At which share of Te replaced by Se does the mean nearest-neighbour distance of In2TeS4 (I4/m) reach 2.496 Å, within 0.001 Å? We answer this with HSE06 calculations in VASP. Only 0, 33.3, 66.7 and 100 % can be chosen as settings for a run.

At 0 %, the starting point, the result is 2.517 Å. With the first run at one end of the range giving too high a value, the search can only continue toward the other end. The next step is 33.3 %, which yields 2.509 Å.

The linear estimate from the two latest results is about 87 %. The closest setting to that is 100 %, which gives 2.495 Å. That is within the tolerance, and the search ends here.